Setting the volume per atom of RbMnCuS2 (I-4m2) by adjusting the biaxial strain in the (001) plane

At what biaxial strain in the (001) plane does RbMnCuS2 (I-4m2) reach a volume per atom of 21.4 Å³, to within 0.1 Å³? Calculations with CHGNet 0.3.0 in the chgnet package answer this. We can run calculations at -4.5, -3, -1.5 and 0 % and at no other settings.

The first run, at 0 %, gives 22.1 Å³. As stretching a crystal usually gives it more volume, and the result so far is too high, -3 % is tried next. It yields 21.4 Å³. That is within the tolerance, and the search is complete.